We have 12 crystals of three elements and want one with a minimum direct gap of 4.0 eV, give or take 0.2 eV. Each candidate gets its own PBE calculation in CP2K. Earlier work has calculated the formation energy for all candidates. The table lists them.

| candidate | formation energy (eV/atom) |
|---|---|
| Ga8As7P (Pm) | −0.348 |
| La3LuO6 (Cm) | −3.336 |
| BSbO3 (P2_1/m) | −1.606 |
| LaAlO3 (R-3) | −2.975 |
| LaGaO3 (R-3c) | −2.604 |
| Lu3GaO6 (R3) | −3.035 |
| Mg3Cd2O5 (I-4m2) | −1.894 |
| GaInN2 (Pna2_1) | −0.191 |
| HfCd2O4 (Pbam) | −2.097 |
| ZrHf3O8 (I-42m) | −3.528 |
| ScAlO3 (I4/mcm) | −3.067 |
| Ga3AlN4 (Pm-3m) | −0.293 |

For crystals of three elements, earlier results link the two properties in opposite directions: where the formation energy is higher, the minimum direct gap is mostly smaller. That pattern steers the search.

The search starts with HfCd2O4. Its minimum direct gap is 1.4 eV.

To raise the value, we try ZrHf3O8, with a formation energy of −3.528 eV/atom, which is lower. It returns 4.5 eV.

On a straight line, the target sits at a formation energy around −3.297 eV/atom. We pick La3LuO6, whose formation energy of −3.336 eV/atom comes closest, and obtain 3.9 eV.

This crystal fits the target, and the search finishes after three runs.